# Screening nickel-doped crystals that contain sulfur by change in volume per atom

Which of 16 nickel-doped crystals that contain sulfur has a change in volume per atom of −1.08 %, within 0.07 %? Candidates are calculated one at a time with PET-OMat-S using UPET 0.3.1.

Each candidate has a known distance to the site's neighbours from previous calculations. The table shows these values.

```
candidate      crystal structure                      defect  mean distance to neighbours (Å)
CuCSN                        R3m  Ni-doped, cell of 32 atoms                            1.849
MgZnAl4S8                  F-43m  Ni-doped, cell of 28 atoms                            2.395
Cr4AlCuS8                  F-43m  Ni-doped, cell of 28 atoms                            2.372
Cu3AsS4                   Pmn2_1  Ni-doped, cell of 32 atoms                            2.206
Na3AuS2                     R-3c  Ni-doped, cell of 24 atoms                            2.114
Zr2Hf2Si4Se3S               I4mm  Ni-doped, cell of 48 atoms                            2.645
NaCrS2                      R-3m  Ni-doped, cell of 28 atoms                            2.428
V5S4                        I4/m  Ni-doped, cell of 27 atoms                            2.483
Li2S                antifluorite  Ni-doped, cell of 48 atoms                            2.396
CoS                    NiAs type  Ni-doped, cell of 36 atoms                            2.407
CuS2                        Pa-3  Ni-doped, cell of 24 atoms                            2.352
TaCu3S4                    P-43m  Ni-doped, cell of 32 atoms                            2.318
AlCuS2                     I-42d  Ni-doped, cell of 32 atoms                            2.264
CuInS2                     I-42d  Ni-doped, cell of 40 atoms                            2.260
Co9S8                      Fm-3m  Ni-doped, cell of 34 atoms                            2.394
ZnS                       P6_3mc  Ni-doped, cell of 36 atoms                            2.295
```

Candidates are chosen with one trend in mind. In earlier results for nickel-doped crystals that contain sulfur, those with a larger distance to the site's neighbours mostly show a larger change in volume per atom. For Ni-doped CuInS2, the first candidate, the change in volume per atom is −2.19 %. This is too low. So a crystal with a larger distance to the site's neighbours is next: Ni-doped V5S4, with 2.483 Å. It gives 0.20 %. A linear estimate from the last two results points to a distance to the site's neighbours near 2.364 Å. The closest remaining candidate is Ni-doped Cr4AlCuS8 (2.372 Å). Its result is −1.11 %. This crystal reaches −1.08 % within the tolerance. The search stops here.